Which strain along [100] under uniaxial stress gives Si2N2O (Cmc2_1) the wanted mean nearest-neighbour distance

We look for the strain along [100] under uniaxial stress that brings the mean nearest-neighbour distance of Si2N2O (Cmc2_1) to 1.6738 Å (tolerance 0.0006 Å), calculating with PBE in CP2K. The calculations can be run at -2, -1, 0, +1 and +2 % and at no other settings.

The first run, at 0 %, gives 1.6770 Å. The current result is too high, and stretching a crystal usually moves its atoms apart. The search therefore moves to −1 % and obtains 1.6742 Å. This is within the tolerance, so the search ends.